At which strain along [010] under uniaxial stress does the density of Hg2Pb2Te3Se (Cm) come to 7.19 g/cm³, within 0.01 g/cm³? Calculations with PBE, run in CP2K, are used to find out. Calculations are available only at -1.2, 0, +1.2 and +2.4 %.

The search begins at 0 %, which gives 7.25 g/cm³.

At this stage the result is too high. It is known that stretching a crystal usually lowers its density, so the search moved to +2.4 %, which gave 7.19 g/cm³.

The target is met at +2.4 %, where the value is 7.19 g/cm³. The search took two runs.